## AuPd (R-3m): the biaxial strain in the (10-10) plane required for a given density

Calculations with EAM in LAMMPS 22 Jul 2025 were used to find the biaxial strain in the (10-10) plane at which AuPd (R-3m) has a density of 15.651 g/cm³, within 0.010 g/cm³. The answer has to be looked for among 0, +0.75, +1.5 and +2.25 %, since runs are possible at these settings only.

The first run, at +1.5 %, gave 15.734 g/cm³. So far the value is too high. The next setting, +2.25 %, was picked on the side indicated by the fact that stretching a crystal usually lowers its density, and it gave 15.645 g/cm³. The target of 15.651 g/cm³ is met within the tolerance, so no further runs were needed. From interpolation between the runs, about +2.199 % would be needed for exactly 15.651 g/cm³.